Among 10 crystals of space group R3m, a crystal is sought whose minimum optical phonon frequency is 86.8 cm⁻¹ ± 3.0 cm⁻¹. Candidates are calculated one by one with MACE-MPA-0+D3(BJ) in MACE. Known mean atomic mass of the candidates:

| candidate | mean atomic mass (u) |
|---|---|
| Hg2PbI6 | 152 |
| Li2Mg2CO | 15 |
| BiSbTe3 | 143 |
| BiSbSe3 | 114 |
| BiSbS3 | 85 |
| InAgPt3O8 | 72 |
| AgBiAsI | 130 |
| SbAsTe2Se | 106 |
| Mg2PbI6 | 113 |
| Al2TeSe | 65 |

Among crystals of space group R3m, a higher mean atomic mass has in earlier results mostly gone with a lower minimum optical phonon frequency. The choice of candidates follows this rule.

The first run, on Hg2PbI6, yields 11.1 cm⁻¹. Too low. Next: SbAsTe2Se, with a lower mean atomic mass (106 u). Result: 57.2 cm⁻¹. A linear estimate gives about 76 u for the mean atomic mass required. Among the candidates not yet calculated, InAgPt3O8 is closest at 72 u. Its result is 85.3 cm⁻¹. With this result the crystal matches the target of 86.8 cm⁻¹ within the tolerance, and the search stops.